Finding a crystal with a chosen bulk modulus among crystals of space group Amm2

Among 11 crystals of space group Amm2, we look for one whose bulk modulus comes to 180.6 GPa, allowing 6.0 GPa either way. We calculate the bulk modulus with MACE-MPA-0 in MACE 0.3.16, one crystal at a time.

Here are the candidates together with their volumes per atom, taken from earlier calculations.

```
candidate     volume per atom (Å³)
WMoSi2Ge2                   14.411
AlGa3Sb2As2                 26.633
Ag3Ru3Mo2                   15.678
ZrTa2NbSi8                  15.209
ZnCdSn4O10                  14.099
KHf2AlO6                    18.389
FeCoP                       10.817
Fe3CoNiPt                   12.419
La2Al4Ag3Au3                20.248
PdPt3Si4                    14.358
Ga3BP3N                     16.012
```

Let us use what is already known about crystals of space group Amm2. For these crystals, earlier results show that a larger volume per atom mostly comes with a lower bulk modulus, and this helps us decide which candidate to try.

We begin the search with FeCoP. The result is 197.9 GPa. To bring the value down, a crystal with a larger volume per atom is needed. Fe3CoNiPt, with a volume per atom of 12.419 Å³, gives 177.6 GPa. That is within the tolerance, which means we have found the crystal we wanted.